Question: at which strain along [110] under uniaxial stress does the minimum direct gap of MgAl2O4 (spinel) reach 6.034 eV, within 0.009 eV? Calculations with r2SCAN in the unnamed plane-wave code answer it. Only the following settings are available: -1, 0, +1 and +2 %.

First run: 0 %, giving 6.209 eV. The result exceeds the target. To find the direction, a second run is made at -1 %. Result: 6.216 eV.

The last change made things worse. Going the other way, the run at +1 % gives 6.120 eV. By a linear estimate the target lies near +2.8 %. The nearest setting available is +2 %. Result: 6.031 eV. This lies within the tolerance. The search ends.

For reference, all runs are shown below in order of execution.

```
strain (%),minimum direct gap (eV)
0,6.209
-1,6.216
1,6.120
2,6.031
```